**Screening crystals that contain sodium for a chosen refractive index**

I go through 10 crystals that contain sodium one by one, calculating the refractive index with PBE in VASP 6.6.1, until one is within 0.04 of 2.20. For each candidate the band gap is already known from earlier calculations, as follows.

```
candidate    structure  band gap (eV)
NaLiMg2V2O8       Amm2           3.49
NaLiNb2O4        P-3m1           1.53
NaHf2BiO6         P4mm           2.76
Na4BrCl3        I4/mmm           4.71
NaAu3O2          P-3m1           1.37
NaO               Immm           1.86
NaLi3F4          Pm-3m           7.64
K3NaCr2O8        P-3m1           2.91
NaLi3Br4         Pm-3m           4.59
CsNaF2            R-3m           5.46
```

Among crystals that contain sodium, a larger band gap has mostly gone with a lower refractive index in earlier results, so I let the band gap guide my choice.

For CsNaF2, the first candidate, the refractive index is 1.50.

Below target, so I go to NaHf2BiO6, with a smaller band gap of 2.76 eV, and get 2.19.

It matches 2.20 within the tolerance, so this is the crystal I wanted.